**Screening electronic permittivities of crystals that contain oxygen**

Using LDA in Quantum ESPRESSO 7.5, candidates from 10 crystals that contain oxygen are calculated one after the other until one has an electronic permittivity within 0.20 of 8.18. For the structures, a prior PBE relaxation was used. Band gaps for each candidate, from earlier calculations:

```
candidate                  band gap (eV)
SiO2 (P3_221)                      5.460
BaTiO3 (R3m)                       2.539
La2O3 (P-3m1)                      3.755
YAuO2 (P6_3/mmc)                   2.668
LiNbO2 (P6_3/mmc)                  1.602
HfO2 (P4_2/mnm)                    3.804
TiO2 (P4_2/mnm)                    1.770
BaTiO3 (cubic perovskite)          1.673
Li2O (antifluorite)                4.809
BaZrO3 (cubic perovskite)          3.053
```

Previous data on crystals that contain oxygen link a larger band gap to a lower electronic permittivity in most cases, and that steers which candidate comes next. The search starts with SiO2, whose electronic permittivity comes out at 2.45. Since this falls short, a candidate with a smaller band gap is chosen: LiNbO2 (1.602 eV), which returns 8.61. The two most recent results, joined by a straight line, point to a band gap of roughly 1.871 eV. TiO2, with 1.770 eV, is the nearest remaining candidate, and its calculation gave 8.05. Found it. This crystal meets the tolerance after three runs.